The question is which of 17 sheets that contain tin has a minimum direct gap of 1.18 eV, to within 0.10 eV. To answer it, we calculate the minimum direct gap candidate by candidate, using r2SCAN+rVV10 in VASP 6.6.1. From earlier calculations we already know the mean nearest-neighbour distance of each candidate. Here they are:

```
candidate            form  mean nearest-neighbour distance (Å)
SnSb2Te4         2 layers                                 3.06
GeSnSeS      single layer                                 2.51
SnPb3O4          2 layers                                 2.24
GeSn2Se6         2 layers                                 2.61
SnSb2Te2Se2  single layer                                 2.90
SnPS3        single layer                                 2.20
Pt2SnS6      single layer                                 2.41
MgSnP2S6         2 layers                                 2.18
Sn2SeS           4 layers                                 2.66
PtSnSe2S2        3 layers                                 2.47
PtSnSe4          3 layers                                 2.55
ZrHfSn2S8    single layer                                 2.54
SnSeS            2 layers                                 2.63
SnO2         single layer                                 2.09
HfSnO3       single layer                                 2.09
Sc2SnSe4     single layer                                 2.67
SnS2             4 layers                                 2.57
```

Here is a helpful pattern from earlier results: among sheets that contain tin, the minimum direct gap mostly falls as the mean nearest-neighbour distance rises. So we let the mean nearest-neighbour distance guide our choice.

Our first candidate, SnSeS, gives 1.52 eV. Too high. So we look for a larger mean nearest-neighbour distance and choose Sc2SnSe4, at 2.67 Å. Its result is 1.03 eV. To bring the value up, we go to a crystal with a smaller mean nearest-neighbour distance: Sn2SeS, at 2.66 Å. This gives 1.25 eV. We have found our crystal, so the search is finished.